Here we search for the biaxial strain in the (001) plane that gives TiSi (Pnma) a mean nearest-neighbour distance of 2.4925 Å, within 0.0007 Å. Each run is a calculation with r2SCAN in GPAW. Only the settings 0, +0.75, +1.5 and +2.25 % can be used for the runs, so we have to pick from this list.

The calculation at 0 % comes first and gives 2.4780 Å.
The value so far is too low. Since stretching a crystal usually moves its atoms apart, the next run uses +0.75 %, and it gives 2.4828 Å.
If we draw a straight line through the last two results, it hits the target at about +2.27 %. We run the nearest available setting, +2.25 %, and get 2.4925 Å.
Good, that lies within the tolerance of the target value. The search ends here.